## Which strain along [010] under uniaxial stress brings the transverse strain of AlCuAgPt (Pmmm) to a set value?

You vary the strain along [010] under uniaxial stress for AlCuAgPt (Pmmm) until its transverse strain comes to −0.25 % within 0.05 %. The calculations run in VASP with PBEsol. You can run the calculation only at -1, -0.5, +0.5 and +1 %.

The first run, at −1 %, gives 0.48 %.

So far the result is too high. We know that a crystal that is stretched in one direction usually shrinks across it. This tells us which side to search, and the next run uses +0.5 %, which gives −0.23 %. This lies within the tolerance, so the search stops.